The target is a lattice parameter c of 6.56 Å for LuAlO3 (C2/m). A deviation of up to 0.01 Å is acceptable. We change the pressure and calculate with PET-OMat-S+D3(BJ) in UPET. Keep in mind that only a few settings are available. They are 0, 2, 4 and 6 GPa.

First we try 2 GPa. We obtain 6.65 Å. The current value is too high. Here the physics helps, since pressure usually shortens the lattice parameters. The next setting is therefore 4 GPa. It gives 6.59 Å. We moved in the right direction, but not far enough. The next run is further on, at 6 GPa. It gives 6.56 Å. We have hit the target within the tolerance. The search is over.